## Search for the strain along [1-100] under uniaxial stress that gives ZrHfS4 (P-3m1) a target mean nearest-neighbour distance

Sought: the strain along [1-100] under uniaxial stress at which the mean nearest-neighbour distance of ZrHfS4 (P-3m1) reaches 2.5127 Å, within 0.0020 Å. This is answered by calculations with PBE+D3(BJ) in VASP. Only the settings -4.5, -3, -1.5 and 0 % can be used for runs.

The first run is made at 0 %. Result: 2.5463 Å. So far the result is too high. It is known that stretching a crystal usually moves its atoms apart. The next setting was therefore -1.5 %, which gave 2.5338 Å.

A linear estimate from the last two runs puts the target near -4.0 %. The closest setting available is -4.5 %, which gives 2.5119 Å. The target is reached within the tolerance, and the search is stopped.